### A search through crystals of space group Pmm2 for a specific degree of spin polarisation near the Fermi level

Out of 10 crystals of space group Pmm2, the goal is one with a degree of spin polarisation near the Fermi level of 89.66 %, within 3.00 %. Candidates are calculated one after another with LDA in SIESTA 5.4.2. The table below gives the known mean atomic mass of each candidate.

```json
[
  {"candidate": "RbTiSeO", "mean atomic mass (u)": 57},
  {"candidate": "KTiSeO", "mean atomic mass (u)": 45},
  {"candidate": "InNi3Au3Sn", "mean atomic mass (u)": 125},
  {"candidate": "Co5Re3", "mean atomic mass (u)": 107},
  {"candidate": "MgCrPBr", "mean atomic mass (u)": 47},
  {"candidate": "Co3Pd", "mean atomic mass (u)": 71},
  {"candidate": "Ni3Pd", "mean atomic mass (u)": 71},
  {"candidate": "InCo3Au3Sn", "mean atomic mass (u)": 125},
  {"candidate": "CsTiSeO", "mean atomic mass (u)": 69},
  {"candidate": "FeNi", "mean atomic mass (u)": 57}
]
```

A rule of thumb from earlier work on crystals of space group Pmm2: where the mean atomic mass is higher, the degree of spin polarisation near the Fermi level is mostly lower. This guides the choice here.

1. The first candidate is CsTiSeO, and its degree of spin polarisation near the Fermi level comes out at 48.33 %.
2. That is too low, so the next candidate should have a lower mean atomic mass: KTiSeO, with 45 u. It gives 88.64 %.

So this crystal is the one, found after two runs.